The question addressed was at which pressure the volume per atom of CoNi2B3 (C2/m) attains 7.690 Å³, within 0.010 Å³. It was answered by r2SCAN calculations performed with VASP 6.6.1. Runs are available at 0, 1.5, 3 and 6 GPa only.

A first calculation was made at 1.5 GPa, yielding 7.763 Å³. So far the result is too high. It is known that pressure lowers the volume per atom. Accordingly, 3 GPa is chosen as the next setting, and 7.725 Å³ is obtained. The direction of the last step was correct, but a larger change was required. At 6 GPa, 7.650 Å³ was obtained. The search is ended without a suitable setting. For the neighbouring settings 3 GPa and 6 GPa, results on either side of 7.690 Å³ were obtained, and neither lies within the tolerance. The nearest result, 7.725 Å³, was given by 3 GPa. Linear interpolation between the two places the target at about 4.4 GPa.

The complete sequence of runs is given in the following table.

| pressure (GPa) | volume per atom (Å³) |
|---|---|
| 1.5 | 7.763 |
| 3 | 7.725 |
| 6 | 7.650 |